Problem: which of 11 crystals of space group Cmmm has a mean nearest-neighbour distance of 2.46 Å, within 0.03 Å? The mean nearest-neighbour distance is calculated with PBEsol in Quantum ESPRESSO 7.5, one candidate at a time.

Known in advance for every candidate: the mean atomic mass.

| candidate | mean atomic mass (u) |
|---|---|
| NiAg | 83.3 |
| CoNiPt2 | 126.9 |
| IrRu | 146.6 |
| Mn2FeNi9 | 57.8 |
| TaWSi4 | 79.5 |
| HfV3 | 82.8 |
| FeCuF4 | 32.6 |
| Ta4CN3 | 97.2 |
| ScTi3O4 | 31.6 |
| CrWSi4 | 58.0 |
| Ti3SnO8 | 32.5 |

Within crystals of space group Cmmm, earlier results show that candidates with a higher mean atomic mass mostly have a larger mean nearest-neighbour distance. The next candidate is chosen accordingly. The first candidate is HfV3. Its mean nearest-neighbour distance comes out at 2.50 Å. Too high. Next is a crystal with a lower mean atomic mass, namely CrWSi4 (58.0 u), which gives 2.53 Å. The result for CrWSi4 moved away from the target, against the rule of thumb. The mean atomic mass is therefore not all that counts. The search continues. To lower the result, Mn2FeNi9 is taken next, with a lower mean atomic mass of 57.8 u. It gives 2.46 Å. This is the crystal that was looked for. The search took three runs.